**Target density of states near the Fermi level of MnCoNi (P3m1): search over the biaxial strain in the (0001) plane**

At which biaxial strain in the (0001) plane does MnCoNi (P3m1) reach a density of states near the Fermi level of 1.750 states/eV per atom, within 0.010 states/eV per atom? This is answered with LDA calculations in CP2K. The geometries used here come from an earlier relaxation with PBEsol. Only the settings -3, -1.5, 0, +1.5 and +3 % are available for calculation.

Starting at 0 %, the result is 1.693 states/eV per atom. The value lies too low. To find which way to go, the next run is at +3 %, and it gives 1.814 states/eV per atom. A linear estimate gives about +1.4 %. The nearest setting that can be used is +1.5 %. It gives 1.749 states/eV per atom. The target is met within the tolerance. The search ends with this run.